### Finding a target effective electron mass within crystals of two elements

Among 9 crystals of two elements, we look for an effective electron mass of 0.108 mₑ, allowing a tolerance of 0.020 mₑ. The effective electron mass is computed with LDA in CP2K 2026.2, one candidate at a time.

Values of the band gap are already available for all candidates from earlier calculations and are summarized in the following table.

```
candidate    structure  band gap (eV)
MgO           wurtzite            3.2
GaN        zinc blende            1.8
CaF2          fluorite            7.3
CdS        zinc blende            0.9
AlSe             P-6m2            1.1
B2Te5             I4/m            0.6
ZrO2          I4_1/amd            3.9
SiGe5             P2_1            0.7
BP            wurtzite            0.9
```

Earlier results for crystals of two elements show that those with a larger band gap mostly have a larger effective electron mass. This tendency guides the choice among the candidates.

1. We start with MgO, which gives 0.327 mₑ.
2. Because this is too high, the search moves to CdS, a crystal with a smaller band gap of 0.9 eV. Its result is 0.095 mₑ.

No further crystals need to be examined, since this one meets the target within the tolerance.